Which of 8 crystals that contain antimony gives an effective hole mass of 0.24 mₑ? We accept results within 0.02 mₑ. Calculations use r2SCAN+rVV10 in VASP, one candidate at a time. The crystal structures were relaxed beforehand with rVV10. The table below shows the minimum direct gap for each candidate. These values come from earlier calculations.

| candidate | structure | minimum direct gap (eV) |
|---|---|---|
| GeBi3SbSe7 | P3m1 | 0.417 |
| GeBiSbTe4 | R-3m | 0.555 |
| ScBiSb2Te6 | Cm | 0.730 |
| ScGe2SbTe5 | P3m1 | 0.420 |
| GeSb2Te2Se2 | R3m | 0.472 |
| InGeSb3S7 | P3m1 | 0.707 |
| GeBiSb3Te7 | P3m1 | 0.364 |
| GeBiSb3S7 | P3m1 | 0.604 |

For crystals that contain antimony, earlier results link minimum direct gap and effective hole mass. A larger minimum direct gap usually means a larger effective hole mass. The choice follows that link.

First up is ScBiSb2Te6, with an effective hole mass of 0.67 mₑ.

Above target. The next choice is GeSb2Te2Se2, with a smaller minimum direct gap of 0.472 eV. Its result is 0.24 mₑ.

This crystal matches the target within the tolerance. The search is done.